### Searching among crystals that contain gallium for a chosen band gap

Among 13 crystals that contain gallium, we look for one with a band gap of 3.50 eV, within 0.10 eV. The band gap is calculated for one candidate at a time with PBE in PySCF. The crystal structures used here had been relaxed beforehand with a different method, PBEsol.

We already know the mean atomic mass of all candidates. The table lists it.

```
candidate      structure  mean atomic mass (u)
GaInN2              P3m1                  53.1
AlGa3In2P6          P3m1                  54.3
Ga2AsN             P-4m2                  57.1
Al9Ga2InN12         P31m                  27.7
GaN          zinc blende                  41.9
ScGa2InN4           P3m1                  44.4
YGaInN3             P3m1                  52.6
GaInSbP             P3m1                  84.3
GaInN2             P-4m2                  53.1
AlGaHgS4              P2                  60.8
AlGaSbP             Pmm2                  62.4
GaAl3N4               Pm                  25.8
Al2GaN3             P3m1                  27.6
```

In earlier results for crystals that contain gallium, the mean atomic mass and the band gap have mostly moved in opposite directions, so that a higher mean atomic mass meant a smaller band gap. The search follows this trend.

Starting with ScGa2InN4, we find a band gap of 1.18 eV.

Since the value falls short, the search moves to GaAl3N4, whose mean atomic mass of 25.8 u is lower. It gives 3.56 eV.

The value now falls within the accepted range around the target, so this is the crystal the search was after.